## Screening crystals that contain lead for a target minimum direct gap

Among 13 crystals that contain lead, we look for a minimum direct gap of 1.011 eV, allowing 0.060 eV. Candidates are calculated one after another with PBEsol in VASP. From earlier calculations, the candidates have the following values of volume per atom.

| candidate | structure | volume per atom (Å³) |
|---|---|---|
| PbTiO3 | I4/m | 14.47 |
| Na6WPbO8 | P2 | 12.65 |
| ScPb2BiO6 | Fm-3m | 14.07 |
| CaHfPb2O6 | P4mm | 14.55 |
| Si7PbC8 | F-43m | 11.17 |
| Pb2P2S7 | C2 | 23.86 |
| PbH2 | Pnma | 15.52 |
| TaInPb2O6 | I4/m | 13.56 |
| HfPbO3 | R3m | 14.10 |
| SrTi2PbO6 | Pmm2 | 12.13 |
| Pb5TeS4 | I-4m2 | 36.94 |
| Na2ZnPbO4 | C222_1 | 15.66 |
| KPb2BiO6 | I-42m | 14.74 |

For crystals that contain lead, earlier results suggest that the minimum direct gap is mostly smaller where the volume per atom is larger, and the search follows this trend. Si7PbC8 comes first, and its minimum direct gap is 1.502 eV. To bring the value down, the search moves to a larger volume per atom and takes Na2ZnPbO4 (15.66 Å³), which gives 0.820 eV. A straight line through the last two results puts the target at a volume per atom of about 14.40 Å³. The closest remaining candidate is PbTiO3 (14.47 Å³), which gives 2.175 eV. The value is above the target. The next candidate should have a larger volume per atom. PbH2 has 15.52 Å³, and it gives 0.921 eV. The value is too low, and KPb2BiO6, having a smaller volume per atom of 14.74 Å³, is therefore examined. It gives 1.018 eV. That matches the target of 1.011 eV, so this is the crystal sought.